This search looked for the pressure that brought the lattice parameter a of LiFeAgTe2 (C2/m) to 7.25 Å, within 0.03 Å, using MACE-MPA-0 calculations in MACE. The settings open to the runs were limited to 0, 1.5, 3 and 6 GPa.

The starting point was 1.5 GPa, where the value came out as 7.64 Å.

The value so far was too high. Since pressure usually shortens the lattice parameters, the next run used 6 GPa, which gave 7.24 Å. This met the target within the tolerance. In all, two runs were made.